At which pressure does Si3GeC4 (P3m1) reach a lattice parameter c of 10.521 Å, within 0.010 Å? GFN1-xTB calculations in tblite 0.8.0 answer this. The search is restricted to the settings 0, 5, 10 and 20 GPa.

The run at 0 GPa comes out at 10.684 Å.
The value is too high. Since pressure usually shortens the lattice parameters, the next setting is 5 GPa, which gives 10.600 Å.
A straight line through the last two runs reaches the target near 9.7 GPa. The nearest available setting, 10 GPa, gives 10.525 Å.
The target of 10.521 Å is met within the tolerance, and the search stops here.